This section follows a search among 13 crystals that contain fluorine for a density of 6.108 g/cm³, within 0.300 g/cm³, in which the candidates are calculated one at a time with PBEsol in Quantum ESPRESSO. Each candidate's mean atomic mass is known beforehand, as the following table shows.

| candidate | structure | mean atomic mass (u) |
|---|---|---|
| Hg3NF3 | Pm-3m | 96 |
| LaYCF | R-3m | 65 |
| Mg2MoAs2F | P-6m2 | 52 |
| Sr2OF2 | Cmmm | 46 |
| Mg2NF | I4_1/amd | 20 |
| Sr2Fe2S2OF2 | I4/mmm | 45 |
| Na3Cl2F | I4/mmm | 26 |
| LiIn4F5 | R-3m | 56 |
| Ba2IClF2 | P4mm | 79 |
| Mn3CuF8 | P2/m | 32 |
| Hg2F | CdI2 type | 140 |
| CsAsF6 | R-3 | 40 |
| BeF2 | fluorite | 16 |

Earlier results for crystals that contain fluorine show that those with a higher mean atomic mass mostly have a higher density as well, and this guides the choice among the candidates.

1. Taking Mg2NF as the first candidate, we obtain a density of 3.086 g/cm³.
2. Since the result falls short of the target, we turn to a higher mean atomic mass and take LiIn4F5, with 56 u, which gives 6.158 g/cm³.

The value lies within the tolerance, so this is the crystal the search was meant to find.